For Al2Os (I4/mmm), the question was which biaxial strain in the (001) plane would bring the minimum direct gap to 1.20 eV, within 0.01 eV. Runs with PBE in CP2K were made to settle it. Only -1.6, -0.8, 0, +0.8 and +1.6 % were open to calculation, so the answer had to be chosen from among these values.

At 0 %, the first calculation gave 1.26 eV. Too high, but one run alone did not reveal which way to move. A run at −1.6 % followed and gave 1.38 eV.

From the last two runs, a linear estimate put the target at about +0.80 %. The nearest setting we could use was +0.8 %. It gave 1.20 eV. This fell within the tolerance, so the search was complete after three runs.